Finding the biaxial strain in the (001) plane at which Cr3Rh (Pm-3n) has a desired volume per atom

Calculations with SevenNet-l3i5 in SevenNet 0.13.0 were used to locate the biaxial strain in the (001) plane at which the volume per atom of Cr3Rh (Pm-3n) came to 12.52 Å³, within 0.01 Å³. Only the settings -1, -0.5, 0, +0.5 and +1 % were available for the calculations.

The first run, at 0 %, gave 12.45 Å³.

It is known that stretching a crystal usually gives it more volume. As the current value was too low, +0.5 % was tried next and yielded 12.52 Å³. The target of 12.52 Å³ was thus met within the tolerance, and no further runs were made.